Among 13 crystals of space group P-42m, one with a maximum zone-centre phonon frequency without LO shift of 329.22 cm⁻¹, within 20.00 cm⁻¹, is sought. Each candidate gets its own PET-OMat-S calculation in UPET. Earlier calculations give the bulk modulus of every candidate:

```
candidate     bulk modulus (GPa)
ZnGa6SiN8                    169
GeSnC6                       217
Zn2CdHgS4                     59
NaLi2HfCuSe4                  25
ScAl2GaN4                    166
Al5Au4Sn3                     81
Si14SnC                       89
Y2ScGaN4                     122
Zn2CdHgTe4                    38
B4SbAs2P                     122
Ga2FeS4                       48
CaCdCu4Sn2S8                  60
NaLi2ZrCuSe4                  25
```

Guide for the choice: in earlier results for crystals of space group P-42m, bulk modulus and maximum zone-centre phonon frequency without LO shift mostly rise together, a higher bulk modulus with a higher maximum zone-centre phonon frequency without LO shift.

Starting with GeSnC6: 951.34 cm⁻¹.

Since the value is too high, CaCdCu4Sn2S8 is tried next for its lower bulk modulus of 60 GPa. It gives 339.87 cm⁻¹.

Found after two runs: this crystal is within the tolerance of the target value.